Here the question is which crystal among 13 crystals of space group I4/mmm reaches a formation energy of −0.940 eV/atom, within 0.100 eV/atom. We calculate the formation energy candidate by candidate with SevenNet-l3i5 in SevenNet.

Below you find the mean atomic mass of each candidate, taken as known before the search starts.

| candidate | mean atomic mass (u) |
|---|---|
| TaAl3 | 65 |
| Hf2Au | 185 |
| SrLi2Ta2O7 | 48 |
| Sr2LiLaTi4O12 | 35 |
| Hf2Cu | 140 |
| LaMg2PO2 | 42 |
| CuF | 41 |
| Cs2AgF4 | 64 |
| ZrAl3 | 43 |
| ZrMo2Si2 | 68 |
| Ba2Tl2CuO6 | 77 |
| Hf2Ag | 155 |
| Bi2TeO2 | 116 |

We can guide the search with a trend seen in earlier results for crystals of space group I4/mmm: where the mean atomic mass is higher, the formation energy is mostly higher as well.

1. The calculation for Sr2LiLaTi4O12, our first candidate, yields −3.065 eV/atom.
2. Since we are below the target, the next candidate should have a higher mean atomic mass. We choose Hf2Cu, whose mean atomic mass is 140 u, and get −0.171 eV/atom.
3. A straight line through the last two results puts the target at a mean atomic mass of about 112 u. Of the candidates left, Bi2TeO2 is closest, at 116 u. It gives −0.908 eV/atom.

The search among the crystals is complete, since this one meets the target of −0.940 eV/atom.